# Screening films that contain lead for a target electron affinity

We sought, among 12 films that contain lead, a crystal with an electron affinity of 3.41 eV to within 0.07 eV. Candidates were calculated one after another with PBE using GPAW.

The band gap of each candidate, known from earlier calculations, is listed in the following table.

```
candidate         crystal structure                     film  band gap (eV)
LiPbIO(010)                    C2/m                    6.1 Å           2.90
SnPbSe2(100)                 P4/nmm                    6.5 Å           0.53
Ge2SnPb(11-20)                 P3m1                    4.5 Å           0.37
PbAs2O6(11-20)                P-31m                    5.0 Å           3.28
CdPbSeS(11-20)                  R3m                    8.3 Å           1.45
SrPbS2(001)                       –  12 Å, Pb at the surface           1.42
GePbSe2(110)                 P4/mmm                   11.9 Å           0.86
Pb5Se2S3(010)                  Immm                   12.2 Å           1.16
Pb5SeS4(010)                   C2/m                    6.4 Å           0.15
Ca2PbF6(10-10)                P-3m1                    7.0 Å           4.63
TiSnPb2O6(100)                 I4/m                    8.5 Å           1.72
SnPb2TeS2(11-20)               P3m1                    6.5 Å           0.53
```

Among films that contain lead, a larger band gap has mostly been found together with a smaller electron affinity in earlier results, and the selection of candidates was guided accordingly. For Ca2PbF6(10-10), the first candidate, the calculation yields 2.30 eV. With the value below the target, the search moved to TiSnPb2O6(100), a crystal with a smaller band gap (1.72 eV), which gives 4.11 eV. A straight line through the two most recent results meets the target at a band gap near 2.85 eV. The nearest remaining candidate, LiPbIO(010) with 2.90 eV, gives 2.50 eV. With the target set at 3.41 eV, the search did not yield a matching crystal. The rule applied throughout, together with the results obtained, constrains the band gap of the wanted crystal to lie between 1.72 eV and 2.90 eV. None of the candidates not yet examined falls in this window, and the best approximation remains TiSnPb2O6(100), with 4.11 eV.